Which of 11 crystals that contain tungsten has a Young's modulus of 45 GPa, within 10 GPa? The Young's modulus is calculated with MACE-MPA-0 in MACE 0.3.16 for one candidate at a time. The table below lists the volume per atom of every candidate, taken from earlier calculations.

```
candidate   structure  volume per atom (Å³)
CrAlWC         P6_3mc                12.407
NbW4Mo           C2/m                16.330
CrCuWS4          P2/m                20.056
TaW5             Cmmm                16.390
TaW2CN2          P3m1                10.415
Cr2AlWN4         P3m1                 8.904
Ta3WSi4Ge4         Cm                15.185
WSi3O8             C2                17.432
Ta3WC4          Pm-3m                10.976
NbW2Si5Ge          Cm                14.090
ZrWTe8           P422                30.210
```

Among crystals that contain tungsten, a larger volume per atom mostly goes with a lower Young's modulus, according to earlier results. The search uses this.

Starting with TaW2CN2, the calculation gives 308 GPa.

Too high. Next is CrCuWS4, with the larger volume per atom of 20.056 Å³, giving 41 GPa.

This crystal satisfies the search for 45 GPa. Total: two runs.